### A target mean nearest-neighbour distance among crystals of three elements

Here are 16 crystals of three elements. We want one whose mean nearest-neighbour distance comes to 2.611 Å, within 0.040 Å. Candidates are calculated one after another with PBEsol in CP2K 2026.2.

For every candidate, the mean atomic mass is already known:

```
candidate,mean atomic mass (u)
La4BiSb3 (Pm-3m),141.2
SnSb2O6 (P-31m),50.9
MgHgO2 (P-4m2),64.2
TaSi2B (P3m1),62.0
GeSnTe2 (P4/mmm),111.6
Sc3InB (Pm-3m),52.1
Ge7Sn8C (F-43m),91.9
ScZnSb (half-Heusler),77.4
Ca3ZnO (Pm-3m),40.3
NbBi2O6 (Pbca),67.4
Y4P3S (Pm-3m),60.1
GaInO3 (R-3),46.5
ZrTa2Si6 (C222),69.1
KPb2Br5 (I4/mcm),106.6
MgNi3C (Pm-3m),42.5
TiSnS4 (Pc),49.1
```

In earlier results for crystals of three elements, those with a higher mean atomic mass mostly had a larger mean nearest-neighbour distance. This rule shapes which candidate comes next. The first calculation is for ScZnSb. It yields 2.785 Å. This is above the target. A candidate with a lower mean atomic mass should help, and MgHgO2 has one, at 64.2 u. Its result is 2.069 Å. A straight line through the last two results puts the target at a mean atomic mass of about 74.2 u. Of the candidates left, ZrTa2Si6 comes nearest, at 69.1 u. It gives 2.596 Å. That makes this crystal the answer. It took three runs to find it.